Which of 13 crystals of two elements has a minimum direct gap of 1.6 eV, within 0.1 eV? The minimum direct gap is calculated for one candidate at a time. The calculations use PBE in the unnamed plane-wave code. Each candidate's volume per atom comes from an earlier calculation. The table gathers these values.

```
candidate	structure	volume per atom (Å³)
Rb2As3	Fmmm	37.23
AgP2	P2_1/c	19.29
FeF2	rutile	12.49
SiGe	zinc blende	21.95
ZrO2	P2_1/c	12.02
InP	R-3m	26.70
SiGe	wurtzite	21.92
Na2S	P6_3/mmc	20.82
In2S3	R-3c	22.93
GeC	R-3m	12.62
Al2O3	P6_1	12.46
MgO	wurtzite	12.18
BaSe	rock salt	36.88
```

Earlier results cover crystals of two elements. In them, the minimum direct gap is mostly smaller where the volume per atom is larger. This helps decide which candidate to try.

Start with InP. The calculation gives 0.4 eV. That is too low. So the next crystal should have a smaller volume per atom. The choice is AgP2, with a volume per atom of 19.29 Å³. It gives 0.7 eV. The result is below the target. A crystal with a smaller volume per atom is needed. GeC has a volume per atom of 12.62 Å³, and it gives 1.6 eV. This crystal meets the target of 1.6 eV. The search is complete.